**A search of cadmium-doped crystals for a given substitution energy**

The question in this section is which of 10 cadmium-doped crystals has a substitution energy of 1.34 eV, to within 0.06 eV. The substitution energy was calculated one candidate at a time with PBE in VASP 6.6.1.

Earlier calculations give the change in volume per atom for every candidate, as shown in the following table.

| candidate | crystal structure | defect | change in volume (%) |
|---|---|---|---|
| LaSc2AlO6 | R3 | Cd-doped, cell of 40 atoms | 2.720 |
| Hf2Al3Cu | R-3m | Cd-doped, cell of 24 atoms | 1.353 |
| Al4W | Cm | Cd-doped, cell of 30 atoms | 1.233 |
| GaInBi2O6 | R3 | Cd-doped, cell of 30 atoms | -1.911 |
| Al3Ga3PN5 | P3m1 | Cd-doped, cell of 36 atoms | 1.008 |
| LiAg2Sn | Heusler | Cd-doped, cell of 32 atoms | 1.010 |
| MgAg | CsCl type | Cd-doped, cell of 32 atoms | 0.256 |
| RuBiO3 | R3c | Cd-doped, cell of 30 atoms | -0.409 |
| LaFe2BiO6 | R3 | Cd-doped, cell of 30 atoms | 3.737 |
| Na2BiSbO6 | R3 | Cd-doped, cell of 40 atoms | 0.011 |

Among cadmium-doped crystals, previous results show that the substitution energy is mostly higher where the change in volume per atom is larger, so the choice was guided by the change in volume per atom. The first candidate is Cd-doped LiAg2Sn, and its substitution energy comes out as 0.27 eV. The result falls short of the target, so Cd-doped Hf2Al3Cu was chosen for its larger change in volume per atom (1.353 %). It gives 1.34 eV. As this falls within the tolerance, this crystal is the one sought, and no further crystals were examined.